How we set the volume per atom of Al3In3Co2Au2 (Pm) by changing the biaxial strain in the (001) plane

We wanted to find the biaxial strain in the (001) plane at which Al3In3Co2Au2 (Pm) had a volume per atom of 18.469 Å³, give or take 0.030 Å³. For that we ran PBE in VASP. Only the settings -2.4, -1.2, 0, +1.2 and +2.4 % are admissible for the calculations.

We opened with a run at 0 %. It returned 18.060 Å³. Since stretching a crystal usually gives it more volume, and our value was too low, we went to +1.2 % next. It came out at 18.250 Å³. Joining the last two results with a straight line pointed to about +2.6 % for the target. The run at +2.4 %, the nearest available setting, gave 18.454 Å³. So we had hit the target within the tolerance and stopped.